This search determined the biaxial strain in the (100) plane at which the mean nearest-neighbour distance of Ba2ZrTiO6 (P4/mmm) equalled 2.1972 Å within 0.0010 Å, using PET-MAD-S 1.6 in UPET 0.3.1. The runs were restricted to the following settings: 0, +1, +2 and +3 %.

The search began at +2 %, where the calculation gave 2.1947 Å. The result up to this point was too low. Because stretching a crystal usually moves its atoms apart, the setting was changed to +3 %. This gave 2.1999 Å. Neither +2 % nor +3 % gave a result within the tolerance, although the two settings were neighbours and their results enclosed the target of 2.1972 Å. Of the two, +2 % was closer, with 2.1947 Å. The target would have been reached at about +2.5 % on a straight line between them.